# Crystals that contain sulfur: finding a match for a target density

Here we have 12 crystals that contain sulfur, and we want the one whose density is 3.854 g/cm³, within 0.200 g/cm³. We'll compute density candidate by candidate with PBEsol in VASP 6.6.1. The table below gives the mean atomic mass for all candidates, known in advance.

\begin{tabular}{lr}
\hline
candidate & mean atomic mass (u) \\
\hline
Zn2Cd9HgS12 (Cm) & 71.99 \\
ZnCd5Se3S3 (P3m1) & 80.04 \\
BeCdSeS (R3m) & 58.11 \\
SiSnS4 (C2) & 45.84 \\
Cu4Hg2GePbSe2S6 (Cm) & 80.34 \\
Co2NiS4 (spinel) & 43.54 \\
Zn3SeS2 (Imm2) & 56.54 \\
HgPb5Te5S (Cm) & 158.89 \\
Ca2SeS (P-4m2) & 47.80 \\
Eu2TeS (R-3m) & 115.90 \\
Ti3Pb2S2 (R-3m) & 88.87 \\
SiSnSe2S2 (C2) & 61.48 \\
\hline
\end{tabular}

Earlier results for crystals that contain sulfur show that those with a higher mean atomic mass mostly have a higher density. We can use that to guide the choice.

First up is ZnCd5Se3S3: 5.215 g/cm³.

Too high. Next is SiSnS4, whose mean atomic mass is lower at 45.84 u, and it gives 2.856 g/cm³.

A linear estimate from the last two runs points to a mean atomic mass of around 60.31 u. So next is SiSnSe2S2, at 61.48 u, and the result is 3.868 g/cm³.

This crystal fits, and the search ends after three runs.